Our goal is a bulk modulus of 62.8 GPa, within 4.0 GPa, and the candidates are 8 crystals that contain silver. Each is calculated separately with PBE using CP2K 2026.2.

From earlier calculations, we know the volume per atom of each candidate. The values are collected in the table below.

\begin{tabular}{lr}
\hline
candidate & volume per atom (Å³) \\
\hline
Ag2O (Pn-3m) & 18.9 \\
TiAg3 (Cu3Au type) & 18.1 \\
AgPb (CsCl type) & 24.9 \\
YAgS2 (R-3m) & 21.6 \\
NbAg (Cmmm) & 17.9 \\
AgAuPd2 (Heusler) & 16.7 \\
Li3Ag (I4/mmm) & 17.0 \\
K2AlAgCl6 (Fm-3m) & 26.3 \\
\hline
\end{tabular}

Since earlier results for crystals that contain silver show that a larger volume per atom mostly goes with a lower bulk modulus, the volume per atom of each candidate serves as a guide in choosing which one to try.

For the first candidate, K2AlAgCl6, the bulk modulus is found to be 28.5 GPa. Because the last value is too low, the next candidate should have a smaller volume per atom. AgPb, at 24.9 Å³, is chosen and yields 52.4 GPa. The result falls short of the target. We therefore choose YAgS2, with its smaller volume per atom of 21.6 Å³, and the calculation gives 63.9 GPa. This is within the tolerance around the target of 62.8 GPa, so the crystal sought has been found.